### Target band gap of MgO (rock salt) by varying the biaxial strain in the (001) plane

Question: which biaxial strain in the (001) plane gives MgO (rock salt) a band gap of 6.40 eV, to within 0.01 eV? Runs with GPAW at the HSE06@PBE level settle it. These calculations use structures relaxed with PBE. Runs are available only at -2.4, -1.6, -0.8 and 0 %.

A first calculation at -2.4 % yields 6.49 eV. With the first run at an extreme setting and its value too high, the search can only continue to one side. -1.6 % gives 6.41 eV. The result is within tolerance, which ends the search after two runs.